Choosing biaxial strain in the (110) plane to set the volume per atom of GaCo (CsCl type)

Question: what biaxial strain in the (110) plane gives GaCo (CsCl type) a volume per atom of 12.50 Å³, within 0.02 Å³? The runs below use PBE as implemented in GPAW. I can run calculations only at the following settings: 0, +1, +2 and +3 %.

Starting at 0 %, I get 12.08 Å³.

The value so far is too low. Since stretching a crystal usually gives it more volume, I moved to +1 %, which gives 12.22 Å³.

A straight line through the last two runs reaches the target at about +3.0 %. The nearest available setting is +3 %, which gives 12.50 Å³.

This meets the target within the tolerance, which ends the search after three runs.